## The biaxial strain in the (001) plane at which NaPN2 (I-42d) attains a prescribed mean nearest-neighbour distance

At which biaxial strain in the (001) plane does NaPN2 (I-42d) reach a mean nearest-neighbour distance of 1.8421 Å, within 0.0010 Å? This is answered with PBE calculations in SIESTA. Only the settings -2.4, -1.6, -0.8 and 0 % are available for calculation.

Starting at -0.8 %, the result is 1.8487 Å.

The last result was too high. The relevant physical fact is that stretching a crystal usually moves its atoms apart. Accordingly, -1.6 % was chosen next. This run gave 1.8422 Å. This result matches the target of 1.8421 Å within the tolerance. The search ends here, after two runs.